Target: a minimum direct gap of 2.3 eV, within 0.1 eV, among 12 crystals of space group Fd-3m. Candidates are run one by one with PBE in CP2K. The structures used here were relaxed with r2SCAN in advance.

Each candidate's mean atomic mass is known beforehand, as listed below.

\begin{tabular}{lr}
\hline
candidate & mean atomic mass (u) \\
\hline
Y2Si2O7 & 31 \\
Y2Ti2O7 & 35 \\
TiO2 & 27 \\
TaAgO3 & 67 \\
SiO2 & 20 \\
GeO2 & 35 \\
Y2Ge2O7 & 40 \\
Sn3N4 & 59 \\
SnO2 & 50 \\
Sn2Bi2O7 & 70 \\
Y2Hf2O7 & 59 \\
Y2Zr2O7 & 43 \\
\hline
\end{tabular}

Among crystals of space group Fd-3m, a higher mean atomic mass has mostly gone with a smaller minimum direct gap in earlier results, and the choice follows this.

Sn3N4 is run first and yields 0.6 eV. Below the target. A lower mean atomic mass is tried with Y2Ge2O7 (40 u), which gives 3.5 eV. A linear estimate gives a mean atomic mass of about 48 u. The closest remaining candidate is SnO2, at 50 u, with 1.6 eV. A straight line through the last two results puts the target at a mean atomic mass of about 46 u. Of those left, Y2Zr2O7 comes nearest (43 u) and gives 2.9 eV. No match found. The expected mean atomic mass runs from 43 u to 50 u, based on the results so far and the search rule. No untried candidate lies in this interval. The nearest result was that of Y2Zr2O7, at 2.9 eV.